Using UPET 0.3.1 with PET-OMAD-S, we calculate the density of one candidate at a time until one of the 10 crystals of space group Cmcm that contain sulfur comes within 0.20 g/cm³ of 3.33 g/cm³.

The table below lists the mean atomic mass of each candidate, which is already known.

\begin{tabular}{lr}
\hline
candidate & mean atomic mass (u) \\
\hline
Mg3SeS2 & 36.00 \\
LiAgS & 48.96 \\
CdSO4 & 34.74 \\
Pb3SeS2 & 127.45 \\
NaY2CuS4 & 49.07 \\
CsCuS2 & 65.14 \\
AgHgS & 113.51 \\
KAuS & 89.38 \\
CuAgS & 67.83 \\
SrLuCuS3 & 70.39 \\
\hline
\end{tabular}

Earlier results for crystals of space group Cmcm that contain sulfur show that those with a higher mean atomic mass mostly have a higher density. We use this to guide the choice. The search starts at NaY2CuS4, and the density we obtain is 3.90 g/cm³. Too high. We therefore choose Mg3SeS2, with a lower mean atomic mass of 36.00 u, and obtain 3.24 g/cm³. This crystal meets the target of 3.33 g/cm³ within the tolerance, so it is the one we were looking for. The search took two runs.